We seek the strain along [001] under uniaxial stress at which the effective electron mass of HfCl4 (P2/c) comes to 2.68 mₑ, within 0.01 mₑ. Each run is a calculation with PBE+D3(BJ) in GPAW 26.7.0. Runs are possible at -1, -0.5, 0 and +0.5 % and at no other setting.

Starting at 0 %, we obtain 2.63 mₑ. With the value below the target, a probe at -1 % follows. It returns 2.57 mₑ.

A straight line through the last two runs reaches the target at about +0.83 %. The nearest available setting is +0.5 %, and it gives 2.68 mₑ. This meets the target of 2.68 mₑ within the tolerance. The search stops after three runs.

The following table gathers the runs just described. Their order is the order of execution.

```
strain (%),electron mass (mₑ)
0,2.63
-1,2.57
0.5,2.68
```